**Searching crystals that contain niobium for a target band gap**

Goal: a band gap of 2.775 eV, within 0.100 eV, among 10 crystals that contain niobium. Candidates are calculated singly with HSE06 in VASP 6.6.1. The geometries are those obtained by relaxing each crystal with PBE. Known values of the mean atomic mass for the candidates are listed here.

```
candidate                  mean atomic mass (u)
TaNbO5 (Amm2)                              50.6
NaLiTaNbO6 (R3)                            40.0
NbN (NiAs type)                            53.5
BaNb2V2O11 (R-3m)                          37.6
TaNb3O8 (Cmmm)                             49.0
NaNbO3 (cubic perovskite)                  32.8
NbV3O10 (Amm2)                             29.0
NbWO4 (P2_1/c)                             56.8
TaNbN2 (P-6)                               75.5
NbAsO4 (Cmcm)                              38.6
```

Guide for the search: in earlier results for crystals that contain niobium, a higher mean atomic mass mostly came with a smaller band gap.

1. The first candidate is NbAsO4, with a band gap of 2.329 eV.
2. Too low, so we move to a lower mean atomic mass. For NaNbO3, with 32.8 u, the result is 2.825 eV.

This is the crystal sought. It was found after two runs.